### Finding the biaxial strain in the (0001) plane that gives SiC (R3m) a chosen density

For SiC (R3m), I searched for the biaxial strain in the (0001) plane that gives a density of 3.195 g/cm³ within 0.008 g/cm³, using calculations with MACE-MPA-0 in MACE 0.3.16. I could only run the calculations at -1.5, -0.75, 0, +0.75 and +1.5 %.

I began with a run at 0 %, which gave 3.152 g/cm³.

The value so far was too low. Since stretching a crystal usually lowers its density, I moved to -0.75 %, which gave 3.194 g/cm³.

Because this result is within the tolerance of the target, I did not need any further runs.